Finding the share of Si replaced by Ge that gives SiC (zinc blende) a chosen longitudinal speed of sound

We want to find the share of Si replaced by Ge at which SiC (zinc blende) has a longitudinal speed of sound of 12.3 km/s, with a tolerance of 0.2 km/s. To do this, we run r2SCAN calculations in VASP at several settings. Only a fixed set of settings is available for the runs, namely 0, 25, 50, 75 and 100 %.

We begin at 100 % and obtain 8.4 km/s. With the starting setting at one extreme and its result too low, the remaining options all lay in one direction. Following that direction, 50 % was run next and gave 9.9 km/s.

We moved in the right direction but stopped short of the target. Going on to 25 % gives 10.9 km/s. The last step went the right way, but not far enough, so we go further, to 0 %. This gives 12.4 km/s. This meets the target within the tolerance, and the search stops here. All together, four runs were made.

Here are the same runs again as a table, in the order in which they were made.

| share replaced (%) | longitudinal speed of sound (km/s) |
|---|---|
| 100 | 8.4 |
| 50 | 9.9 |
| 25 | 10.9 |
| 0 | 12.4 |